We want the share of Ge replaced by Si at which the density of Ge2CO2 (I-4m2) comes to 3.1 g/cm³, give or take 0.1 g/cm³. Calculations with PBE+D3(BJ) in GPAW 26.7.0 should tell us. The settings available for runs are 0, 25, 50, 75 and 100 %, and only those.

Starting point: 25 %, which gives 4.7 g/cm³. Too high so far. One run is not enough to know which way to go, so a second one at 75 % follows, giving 3.6 g/cm³. From the last two runs, a linear estimate lands at about 98 %. The closest setting we can use is 100 %. Result: 3.1 g/cm³. That is inside the tolerance, so the search stops here after three runs.